## Tuning the lattice parameter c of BP (wurtzite) through the share of P replaced by As

The aim of this part of the work was to locate the share of P replaced by As for which the lattice parameter c of BP (wurtzite) equals 5.449 Å within a tolerance of 0.010 Å. The calculations were carried out with LDA in GPAW. Since runs are possible only at 0, 25, 50, 75 and 100 %, the answer is restricted to these values.

We began at 100 %, where the calculation yields 5.521 Å. With the first run at the edge of the range giving too high a value, the search could continue in one direction only, and the run at 75 % then gave 5.452 Å. This is close enough to the target of 5.449 Å to fall within the tolerance, which ended the search.